# Target lattice parameter a of HfO2 (P4_2/nmc) and the corresponding pressure

A lattice parameter a of 3.5371 Å, within 0.0040 Å, was sought for HfO2 (P4_2/nmc) by varying the pressure. All runs were performed with MACE-MPA-0+D3(BJ) in MACE 0.3.16. Calculations can be performed only at the following settings: 0, 5, 10, 15 and 20 GPa.

At 0 GPa, the first calculation yielded 3.5729 Å. Because pressure usually shortens the lattice parameters, a value that is too high indicates on which side the next setting should lie. Accordingly, 5 GPa was tried, with a result of 3.5497 Å. By a linear estimate, the target is reached at about 7.7 GPa. The run at the nearest setting, 10 GPa, yielded 3.5288 Å. The search ended without a suitable setting. The target of 3.5371 Å lies between the results for the neighbouring settings 5 GPa and 10 GPa, but neither is within the tolerance. The closer of the two is 10 GPa, with 3.5288 Å, and a straight line between the two results reaches the target at about 8.0 GPa.

All runs are summarized below in chronological order.

```
pressure (GPa)   a (Å)
0               3.5729
5               3.5497
10              3.5288
```